**Tuning of the minimum direct gap of Ga2O3 (R-3c) by biaxial strain in the (0001) plane**

For Ga2O3 (R-3c), the biaxial strain in the (0001) plane giving a minimum direct gap of 2.505 eV within 0.030 eV is located with PBEsol calculations in VASP 6.6.1. Results can be obtained at -2, -1, 0, +1 and +2 % and at no intermediate or additional settings.

A first run is made at 0 %, giving 2.926 eV. Too high. A second run at +1 % is needed to establish the direction and gives 2.750 eV.

Linear estimation from the last two runs gives about +2.4 %. The run is made at +2 %, the closest available, with the result 2.496 eV. The search ends at +2 %, where 2.496 eV is obtained, meeting the target of 2.505 eV after three runs.

All runs described above are listed below in the order in which they were made.

| strain (%) | minimum direct gap (eV) |
|---|---|
| 0 | 2.926 |
| 1 | 2.750 |
| 2 | 2.496 |